The question here is at which share of Al replaced by Ga the static permittivity of LiAlO2 (R3m) reaches 7.49, within 0.10. Calculations with r2SCAN in the unnamed code answer it. Since the calculations can only be done at 0, 33.3, 66.7 and 100 %, the question really comes down to which of these settings gets closest.

At 66.7 %, the starting point, the result is 8.76. That is too high, and one run alone does not tell which way to go, so the second run is at 0 %. It gives 7.47. That is close enough: 0 % gives 7.47, and the target of 7.49 is met after two runs.